Finding the biaxial strain in the (001) plane that gives AlInAs2 (P-4m2) a chosen phonon-limited hole mobility at 300 K in the strained plane

The task was to set the biaxial strain in the (001) plane so that AlInAs2 (P-4m2) had a phonon-limited hole mobility at 300 K in the strained plane of 309.31 cm²/(V s), within 10.00 cm²/(V s). Calculations with PBEsol in Quantum ESPRESSO 7.5 answered it. Mobilities combine HSE06 bands (VASP) with GGA electron–phonon couplings (Quantum ESPRESSO). The available settings were 0, +0.75, +1.5 and +2.25 %. No others could be used.

We started at 0 %. The result was 379.50 cm²/(V s).

The first run had used the setting at one end of the range. Its result was too high. Only settings on one side were left. The next was +0.75 %. It gave 307.75 cm²/(V s).

This lay within the tolerance of the target, so we stopped.

By interpolation, exactly 309.31 cm²/(V s) corresponded to about +0.734 %.